At what biaxial strain in the (0001) plane does WO3 (P6/mmm) reach a maximum zone-centre phonon frequency without LO shift of 951.5 cm⁻¹, to within 3.0 cm⁻¹? I run LDA calculations in SIESTA to answer that. I can run the calculations at 0, +0.5, +1 and +1.5 % and at no other settings.

The first run, at 0 %, gives 1012.6 cm⁻¹.

The first run was made at an extreme of the available settings, and the value obtained was too high. Only the settings on one side therefore remain, and +0.5 % is taken next. It gives 994.4 cm⁻¹.

Going by a straight line through the last two points, the target lies at about +1.68 %. So I take +1.5 %, the nearest setting, which gives 952.7 cm⁻¹.

It falls within the tolerance, which ends the search after three runs.